The task is to pick, from 9 crystals that contain sodium, a crystal whose formation energy is -0.603 eV/atom, within 0.080 eV/atom. The formation energy is computed with MACE-MPA-0 in MACE 0.3.16, one candidate after another.

The volume per atom values below come from earlier calculations, one for each candidate.

| candidate | volume per atom (Å³) |
|---|---|
| NaBSe2 (Amm2) | 25.42 |
| KNaLi6Pb2O8 (P1) | 12.58 |
| NaCaSb (P4/nmm) | 33.71 |
| BaNaCeSbO6 (F-43m) | 15.23 |
| KNaSe (half-Heusler) | 32.78 |
| NaBiTe2 (P4/mmm) | 32.25 |
| Na2AlGaSi4O12 (C2) | 10.69 |
| NaMg4As2P (P4/mmm) | 24.24 |
| KNa7B4O10 (P1) | 12.41 |

To choose the next candidate, it helps that for crystals that contain sodium a larger volume per atom has mostly gone with a higher formation energy in earlier results.

The first candidate, NaBiTe2, gives -0.456 eV/atom.

This is too high. Going to a smaller volume per atom leads to NaBSe2, at 25.42 Å³, which gives -0.459 eV/atom.

Too high, so the next choice is NaMg4As2P, whose volume per atom is smaller at 24.24 Å³. The result is -0.553 eV/atom.

That is within tolerance, so this crystal is the answer to the search.